## Finding a target maximum zone-centre phonon frequency without LO shift among crystals that contain lutetium

We search 14 crystals that contain lutetium for a maximum zone-centre phonon frequency without LO shift of 207 cm⁻¹ within 20 cm⁻¹, running PBE in VASP on one candidate after another.

Below, the table shows the mean atomic mass already available for all candidates.

| candidate | mean atomic mass (u) |
|---|---|
| La2LuScO6 (P4/mmm) | 59 |
| CsLuS2 (R-3m) | 93 |
| LuAlGa2O6 (R3) | 44 |
| LuGa3O6 (Cm) | 48 |
| LuAl2GaO6 (R3) | 39 |
| RbLuSe2 (R-3m) | 105 |
| LuYGaN3 (Imm2) | 63 |
| Lu2O3 (P-3m1) | 80 |
| Cs2LiLuCl6 (Fm-3m) | 66 |
| LuAlAu (half-Heusler) | 133 |
| LuYV2O8 (I-4m2) | 41 |
| LuPtBi (half-Heusler) | 193 |
| CaLu2S4 (spinel) | 74 |
| KLuS2 (R-3m) | 70 |

The choice draws on earlier results for crystals that contain lutetium: where the mean atomic mass is higher, the maximum zone-centre phonon frequency without LO shift is mostly lower.

1. First, LuPtBi yields 119 cm⁻¹.
2. To raise the value, we pick a crystal with a lower mean atomic mass, LuAlAu at 133 u. It gives 194 cm⁻¹.

That value meets the target, which identifies this crystal and ends the search.